Using GPAW with GLLB-SC, we search for the biaxial strain in the (0001) plane that brings the minimum direct gap of Zr3SeS5 (R3) to 2.22 eV within 0.01 eV. All crystal structures had been relaxed with HSE06+D3 prior to these calculations. Calculations are available only at -1, -0.5, 0, +0.5 and +1 %.

The run at 0 % returns 2.37 eV. This is too high, and one run does not show the direction, so a second run follows at +0.5 %. It gives 2.40 eV.

The direction was wrong. On the opposite side, at -0.5 %, the result is 2.29 eV. A straight line through the last two runs reaches the target at about -1.14 %. The nearest available setting, -1 %, gives 2.23 eV. With this result within tolerance, the search for 2.22 eV ends.